**Pressure as a means of adjusting the band gap of Al3Ga2InN6 (Cm)**

Calculations with r2SCAN in GPAW were used to find the pressure at which Al3Ga2InN6 (Cm) has a band gap of 2.89 eV, within 0.02 eV. All structures were first relaxed with PBE, a method other than the one used here. Only the settings 0, 4, 8 and 16 GPa can be computed.

A first calculation at 0 GPa yielded 2.43 eV.
At the end of the range, the first run fell short of the target. This leaves only settings on one side as candidates. We therefore turn to 4 GPa. It gives 2.56 eV.
A linear estimate from the last two runs places the target near 14.2 GPa. We used the nearest available setting, 16 GPa, and obtained 2.88 eV.
This lies within the tolerance of the target value. No further runs are needed.